Among 9 crystals of space group R-3m that contain nitrogen, the aim is to find one with an effective hole mass of 0.64 mₑ, within 0.01 mₑ, by calculating the effective hole mass with PBE in SIESTA for one candidate after another.

The band gap of each candidate is known from earlier calculations and is listed below.

```
candidate,band gap (eV)
ZrGe5N8,0.33
Y3In2N5,1.45
ZnGeN2,0.58
YGaN2,1.56
Sc3In2N5,1.20
YSc2InN4,0.73
Sc3InN4,0.67
SiGe5N8,1.78
Sc4InN5,0.48
```

Since earlier results for crystals of space group R-3m that contain nitrogen show a larger band gap mostly going with a larger effective hole mass, the candidates are chosen accordingly.

For ZrGe5N8, the first candidate, the result is 0.18 mₑ.

That is too low, so a crystal with a larger band gap comes next: SiGe5N8, whose band gap is 1.78 eV. It gives 0.78 mₑ.

On a straight line through the two latest results, the target lies near a band gap of 1.44 eV. Among the remaining candidates, Y3In2N5 (1.45 eV) is closest and yields 0.60 mₑ.

A straight line through the last two results puts the target at a band gap of about 1.52 eV. Of those left, YGaN2 comes nearest (1.56 eV), and it gives 0.64 mₑ.

Since this is within the tolerance of the target value, this crystal is the one that was looked for, found after four runs.